At which shear strain between [001] and [110] does the minimum direct gap of SnS2 (Fd-3m) come to 2.257 eV, within 0.008 eV? This is determined with HSE06 in VASP. Calculations are available for 0, +1.2, +2.4 and +3.6 % only.

The search is started at 0 %, which gives 2.295 eV. A value that is too high was obtained in the first run, which used the extreme setting. Only one side is therefore left, and +2.4 % is run next, giving 2.202 eV. From the last two runs, a straight line suggests about +1.0 %. The closest setting available is +1.2 %, which yields 2.255 eV. This is within the tolerance, and the search is ended.

Each run described above is listed in the table, in order of execution.

```
strain (%)  minimum direct gap (eV)
0                             2.295
2.4                           2.202
1.2                           2.255
```